Using VASP with optPBE-vdW, runs at several values of the share of Al replaced by Y are made until the lattice parameter a of AlCuO2 (R-3m) is within 0.030 Å of 2.890 Å. Runs are available only at the following settings: 0, 33.3, 66.7 and 100 %.

The search starts at 100 %, which gives 3.552 Å. Since the first value, taken at one end of the available settings, was too high, the remaining candidates all lie on a single side. Next comes 66.7 %, and it gives 3.333 Å. That moved in the right direction, though not far enough. The next run, at 33.3 %, gives 3.095 Å. A straight line through the last two runs reaches the target at about 5 %. The nearest available setting is 0 %, which gives 2.884 Å. The result lies within the tolerance, and the search is finished.